The task is to find, among 14 crystals that contain fluorine, a crystal whose minimum direct gap is 6.586 eV within 0.200 eV. The calculations use MS2 in VASP 6.6.1. They are done one candidate at a time. The atomic positions and cells had already been relaxed with PBEsol.

The mean atomic mass is available for all candidates:

| candidate | mean atomic mass (u) |
|---|---|
| LiCd5O3F5 (R3m) | 51 |
| SrCaNF (R3m) | 40 |
| LuOF (R-3m) | 70 |
| Na6Se2ClO8F (Fm-3m) | 27 |
| NaF (rock salt) | 21 |
| SrSnF4 (R-3m) | 47 |
| BaSrNF (R3m) | 64 |
| K2YTe2F (Cmmm) | 74 |
| Li2YTe2F (Cmmm) | 63 |
| SrCdNF (R3m) | 58 |
| LaOF (R-3m) | 58 |
| CdF2 (fluorite) | 50 |
| K2Na3F5 (R-3m) | 24 |
| Na3Li2F5 (R-3m) | 18 |

Earlier results for crystals that contain fluorine show a trend. Those with a higher mean atomic mass mostly have a smaller minimum direct gap. We use this to guide the choice. We start with K2YTe2F. The result is 1.723 eV. The result is too low. SrCaNF has a lower mean atomic mass, namely 40 u. It comes out at 2.065 eV. Below the target, so we move to a lower mean atomic mass. Na3Li2F5 (18 u) yields 7.306 eV. The linear estimate from the last two results is a mean atomic mass of about 21 u. Among the remaining candidates, NaF is nearest, with 21 u. The result is 6.580 eV. This is the crystal we wanted. No further candidates are needed.